The aim is to find, among 12 crystals that contain cadmium, one with a formation energy of −0.768 eV/atom, to within 0.040 eV/atom. Candidates are calculated one after another with r2SCAN+rVV10, using VASP 6.6.1. From previous calculations, the volumes per atom of the candidates are:

```
candidate                  volume per atom (Å³)
MgZn8CdSe10 (Pm)                          23.36
CdSnO2 (P4mm)                             16.55
CdCl2 (P-4m2)                             27.48
CdS (wurtzite)                            25.15
NaCdF3 (cubic perovskite)                 16.52
CdPbSe2 (P-6m2)                           34.69
CdHgI4 (P-4m2)                            40.76
Cd4TeSeS2 (P4mm)                          23.30
MgCdS2 (R3m)                              23.74
CdSnSe2 (P-6m2)                           34.04
CdGeO2 (P4mm)                             13.74
MgZn2CdSeS3 (Cm)                          22.24
```

Among crystals that contain cadmium, a larger volume per atom has mostly gone with a higher formation energy in earlier results. The search uses this to pick candidates. Candidate 1 is CdGeO2. The calculation gives −1.009 eV/atom. That is below the target, so the next candidate has a larger volume per atom: CdSnO2, at 16.55 Å³. It gives −1.168 eV/atom. Against expectation, the result for CdSnO2 is further off. So more than the volume per atom matters, and we keep searching. Since the value lies below the target, we take MgZn2CdSeS3, whose volume per atom is larger at 22.24 Å³. Its result is −1.064 eV/atom. A straight line through the last two results puts the target at a volume per atom of about 38.43 Å³. Of the crystals left, CdHgI4 comes nearest, at 40.76 Å³, and gives −0.759 eV/atom. So this crystal meets the target −0.768 eV/atom, and no further candidates need to be checked.